## Matching a wanted density with one of the crystals of two elements

To find which of 8 crystals of two elements has a density of 7.3 g/cm³, within 0.1 g/cm³, we run PBE+TS calculations in VASP 6.6.1 on one candidate at a time. This table lists the known mean atomic mass of each candidate.

| candidate | mean atomic mass (u) |
|---|---|
| ZnS (wurtzite) | 48.7 |
| TiC (WC type) | 29.9 |
| TaS2 (CdI2 type) | 81.7 |
| TaS2 (P6_3/mmc) | 81.7 |
| HgSe (zinc blende) | 139.8 |
| ScGa3 (Cu3Au type) | 63.5 |
| TiO2 (P4_2/mnm) | 26.6 |
| CaCl2 (rutile) | 37.0 |

We can use a trend from earlier results: in crystals of two elements, a higher mean atomic mass usually comes with a higher density.

The first candidate is HgSe, with a density of 7.8 g/cm³. Since the value is too high, the next candidate has a lower mean atomic mass: TaS2 (CdI2 type) with 81.7 u, giving 7.3 g/cm³. So this is the crystal we wanted, found after two runs.